### Finding the pressure that gives TaPb2BiO6 (P4/mmm) a chosen density

At what pressure does the density of TaPb2BiO6 (P4/mmm) come to 9.517 g/cm³, within 0.040 g/cm³? Calculations with SevenNet-0 in SevenNet 0.13.0 answer this. The available settings are limited to 0, 3, 6 and 9 GPa.

We start at 3 GPa and get 9.782 g/cm³. Our current value is too high, and pressure raises the density. The search therefore moves to 0 GPa, which gives 9.527 g/cm³. The result is close enough to the target, so we are done after two runs.